Using PET-OMAD-S in UPET 0.3.1, I looked for the pressure at which the mean nearest-neighbour distance of TiPtGe (half-Heusler) equals 2.53 Å to within 0.01 Å. The settings available to me were limited to 0, 3, 6 and 12 GPa.

My first run, at 3 GPa, gives 2.55 Å.

So far the value was too high. It is well established that pressure usually brings the atoms closer together, so the next setting to try was 6 GPa, and it gave 2.53 Å. That result lies within the tolerance, so two runs were all it took.